We look for a crystal with an ionisation energy of 3.61 eV, within 0.20 eV, among 16 films that contain calcium. Each candidate is calculated separately with PBE, using VASP 6.6.1. Earlier calculations provide the band gap for every candidate. These values are collected in the following table.

| candidate | crystal structure | film | band gap (eV) |
|---|---|---|---|
| Ca2NCl(11-20) | P-3m1 | 5.4 Å | 0.5 |
| Ca2HN(11-20) | P-3m1 | 3.5 Å | 0.3 |
| CaClF(11-20) | P6_3/mmc | 5.9 Å | 4.8 |
| CaMg2Bi2(0001) | P-3m1 | 22.8 Å | 0.5 |
| CaCdF4(101) | P4/mmm | 6.4 Å | 4.2 |
| CaZn2CdO4(110) | – | 9 Å, Ca at the surface | 0.3 |
| NaCaLaI6(11-20) | P312 | 11.9 Å | 2.5 |
| CaHfTeO2(100) | I4mm | 3.8 Å | 1.6 |
| KCaCO3F(11-20) | P-6m2 | 7.7 Å | 3.8 |
| CaGaGeH(11-20) | P3m1 | 10.4 Å | 0.5 |
| SrCaTeS(11-20) | R3m | 8.8 Å | 2.0 |
| Sr3Ca2PbCl12(11-20) | – | 8 Å, Ca at the surface | 4.0 |
| CaMgGe(110) | half-Heusler | 9.6 Å | 0.7 |
| CaMgH4(001) | P2_1/m | 12.0 Å | 2.8 |
| Ca2ClF3(11-20) | R3m | 5.9 Å | 5.0 |
| Ca4ZnO5(110) | I4/m | 5.3 Å | 1.8 |

Previous work on films that contain calcium indicates that a larger band gap usually accompanies a higher ionisation energy. This relation helps decide which candidate to try next.

The first candidate is CaHfTeO2(100), and its ionisation energy comes out as 4.33 eV.

Since the last result is too high, CaMgGe(110) is chosen next for its smaller band gap of 0.7 eV. The calculation gives 3.62 eV.

This crystal is therefore the one that was looked for, and the search ends here.